This search goes through 8 crystals that contain palladium looking for a Young's modulus of 178.98 GPa (tolerance 4.00 GPa). Each candidate is calculated on its own, using SevenNet-l3i5 in SevenNet.

Each candidate's formation energy is known from previous calculations and listed below.

```
candidate,formation energy (eV/atom)
FeCoNiPd (P2/m),0.044
MgZnPd (Imma),-0.552
Co4Pd (Cmcm),0.011
MnCoCu3Pd3 (Pmm2),-0.050
Ta6AuPd (Pm-3),-0.067
Pd4SiGe (Pmc2_1),-0.609
PdPt5 (P-6m2),0.014
CoNi6Pd (P4/mmm),0.028
```

Among crystals that contain palladium, a higher formation energy mostly goes with a higher Young's modulus in earlier results. We use that to guide the choice.

We started with MgZnPd. Its Young's modulus comes out at 89.62 GPa. That falls short. Trying a higher formation energy with Co4Pd (0.011 eV/atom) gives 146.25 GPa. Below target. Next is FeCoNiPd, with a higher formation energy (0.044 eV/atom). Result: 177.73 GPa. This one fits 178.98 GPa within the tolerance, so the search ends here after three runs.